## Setting the volume per atom of Sr2ZrSnO6 (I4/m) through the biaxial strain in the (110) plane

The question is at which biaxial strain in the (110) plane the volume per atom of Sr2ZrSnO6 (I4/m) reaches 13.482 Å³, within 0.040 Å³. I answer it with rigid-ion Morse calculations in LAMMPS 22 Jul 2025. The available runs cover -2, -1, 0, +1 and +2 %, with nothing in between.

My first run is at 0 %. It gives 13.749 Å³. So far the value comes out too high. I choose −1 % next because stretching a crystal usually gives it more volume, and it gives 13.552 Å³. Since the last step goes the right way without getting there, I try −2 %, further on, and get 13.360 Å³. Although 13.482 Å³ falls between the results for the neighbouring settings −2 % and −1 %, neither of them comes within the tolerance, so the search ends without a match. Of the two, −1 % comes closest with 13.552 Å³, and interpolating linearly between them puts the target near −1.4 %.